Target volume per atom for BaSrZr2O6 (P4/mmm): search over pressure

We search for the pressure that brings the volume per atom of BaSrZr2O6 (P4/mmm) to 14.407 Å³, allowing 0.030 Å³, using rigid-ion Morse in LAMMPS. We can run the calculation at 0, 2, 4, 6 and 8 GPa, but not at any other setting.

The first run, at 0 GPa, gives 14.577 Å³. The current result is too high, and pressure lowers the volume per atom. The search accordingly continues with 4 GPa and obtains 14.275 Å³. Drawing a straight line through the last two points gives about 2.3 GPa. The nearest setting we can use, 2 GPa, yields 14.421 Å³. With this, the target is met and the search is complete.